We want the pressure that brings the mean nearest-neighbour distance of LiVBrN (P-6m2) to 2.1757 Å, with a tolerance of 0.0010 Å. To find it, we run calculations with PBE+D3(BJ) in VASP at several settings. The available settings are limited to 0, 2, 4 and 6 GPa.

As a starting point we take 0 GPa, which gives 2.1942 Å. So far the result is too high. Here it helps that pressure usually brings the atoms closer together. Following that, we move to 2 GPa, which gives 2.1851 Å. The last two runs define a straight line that meets the target at around 4.1 GPa. At 4 GPa, the closest setting, we get 2.1761 Å. The result falls within the tolerance, so the search is finished after three runs.